# A target elastic constant C12 among crystals of space group P-3m1

Out of 11 crystals of space group P-3m1, one is sought whose elastic constant C12 equals 30.72 GPa within 7.00 GPa. The elastic constant C12 is computed candidate by candidate with PET-OMat-S in UPET 0.3.1. For each candidate, earlier calculations provide the volume per atom. They are summarised below.

```
candidate    volume per atom (Å³)
HfRu2N3                    10.299
PtRu4                      14.152
VWN2                        9.494
Mn3Zn2Co6Sb                12.075
Fe5CoSe6                   16.436
MgPb2Se2S                  25.944
Co2NiPt3                   13.495
BaPb2S3                    29.226
In2Cu9Sn                   14.359
MnCrSe2                    18.866
TiAl2Ru3                   13.939
```

Among crystals of space group P-3m1, a larger volume per atom mostly goes with a smaller value of the elastic constant C12, according to earlier results. The search uses this relation. The first candidate is TiAl2Ru3. Its elastic constant C12 comes out as 137.32 GPa. This result is too high. A crystal with a larger volume per atom is taken next. This is MgPb2Se2S, with a volume per atom of 25.944 Å³, and it gives 31.00 GPa. This crystal is therefore the one sought, and the search ends.